A search was made for the pressure at which the Debye temperature of CsBr (CsCl type) equals 185.67 K to within 4.00 K, using PET-OMAD-S as implemented in UPET. Only the settings 0, 2, 4 and 8 GPa can be examined, as the runs are restricted to these values.

Starting at 0 GPa, the calculation gives 137.44 K.
With the first run placed at one end of the range of settings and its result too low, the remaining candidates all lay on one side, and the following run, at 4 GPa, gave 185.66 K.
That result falls within the tolerance, which brought the search to an end.